Minimum direct gap of Si11Ge (Pmm2) as a function of strain along [010] under uniaxial stress

This entry determines the strain along [010] under uniaxial stress at which the minimum direct gap of Si11Ge (Pmm2) reaches 0.168 eV, within 0.020 eV, using PBEsol calculations in GPAW. The data cover the settings 0, +1, +2 and +3 % and no others.

Starting at 0 % yields 0.548 eV. Too high a value at the very first setting, which lies at one end of the range, leaves settings on one side only. Of these, +1 % is tried next and gives 0.424 eV.

On a straight line through the previous two results the target falls at about +3.1 %. Running at +3 %, the nearest setting, gives 0.166 eV. That result meets the target of 0.168 eV within the tolerance, so no further runs are needed.